# Control of the density of Ni3PtGe4 (Pm) by share of Ni replaced by Co

We determine, with PET-OMat-S in UPET 0.3.1, the share of Ni replaced by Co at which Ni3PtGe4 (Pm) attains a density of 9.69 g/cm³ to within 0.01 g/cm³. Calculations are available only at 0, 33.3, 66.7 and 100 %.

We begin at 33.3 % and obtain 9.56 g/cm³. Since the result is too low and a single run fixes no direction, 100 % is tried next and gives 9.69 g/cm³. This is within tolerance, and the search ends.